**Finding a target minimum direct gap among films that contain hafnium**

Among 13 films that contain hafnium, the search looks for one with a minimum direct gap of 1.73 eV (within 0.10 eV). Each candidate is calculated separately with PBEsol in the unnamed plane-wave code.

The following table collects the mean nearest-neighbour distance of the candidates, as found in earlier calculations.

| candidate | crystal structure | film | mean nearest-neighbour distance (Å) |
|---|---|---|---|
| KLaHf2O6(100) | I-42m | 5.7 Å | 2.0923 |
| K4HfCS6(010) | Imm2 | 17.0 Å | 2.3656 |
| Hf2Ti2SeO7(100) | – | 12 Å, Se at the surface | 1.9543 |
| Sr2ZrHfO6(100) | I4/m | 5.7 Å | 2.0798 |
| HfGeO4(101) | I4_1/a | 4.4 Å | 1.7978 |
| Hf2CN4(10-11) | P-3m1 | 8.5 Å | 1.7053 |
| Y2Hf2O7(010) | C2/m | 9.4 Å | 1.9989 |
| Hf2CoCuGe2(11-20) | R3m | 4.1 Å | 2.3949 |
| Hf2SeO3(001) | – | 10 Å, Se at the surface | 2.1816 |
| K2HfSb2S6(10-10) | P-3 | 5.9 Å | 2.6096 |
| BaHfAs2(11-20) | R-3m | 4.0 Å | 2.7416 |
| MgHfIn2O6(11-20) | P-3m1 | 5.2 Å | 2.0472 |
| HfPtSn2Te8(110) | – | 11 Å, Hf at the surface | 2.7458 |

Among films that contain hafnium, earlier results suggest that the minimum direct gap mostly falls as the mean nearest-neighbour distance rises. The search uses this to choose the next candidate.

For the first candidate, KLaHf2O6(100), the calculation gives 3.88 eV. To bring the result down, the search picks a crystal with a larger mean nearest-neighbour distance: K2HfSb2S6(10-10) (2.6096 Å). It gives 0.97 eV. A linear estimate from the last two results places the target near a mean nearest-neighbour distance of 2.4745 Å. The closest remaining candidate is Hf2CoCuGe2(11-20), at 2.3949 Å. It gives 0.20 eV. With Hf2CoCuGe2(11-20), the result went the wrong way. This shows that the mean nearest-neighbour distance is not the only factor, and the search continues from here. To bring the result up, the search picks a crystal with a smaller mean nearest-neighbour distance: Hf2SeO3(001) (2.1816 Å). It gives 2.42 eV. Drawing a straight line through the last two points gives a mean nearest-neighbour distance of roughly 2.2479 Å for the target, and the nearest remaining candidate, K4HfCS6(010) (2.3656 Å), yields 1.73 eV. With this result the search is complete. It took five runs in total.